# Control of density in PdS2 (Pbca) by strain along [001] under uniaxial stress

At what strain along [001] under uniaxial stress does the density of PdS2 (Pbca) reach 5.295 g/cm³, within 0.006 g/cm³? Calculations with PBE+D3(BJ) in the unnamed code are used to answer this. Calculations are available only at -3, -2, -1 and 0 %.

We start at 0 %, which gives 5.186 g/cm³. The value so far is too low. Since stretching a crystal usually lowers its density, the next setting is -1 %, which gives 5.225 g/cm³.

A straight line through the last two runs reaches the target at about -2.8 %. The nearest available setting is -3 %, which gives 5.298 g/cm³. This meets the target of 5.295 g/cm³ within the tolerance, and no further runs are needed.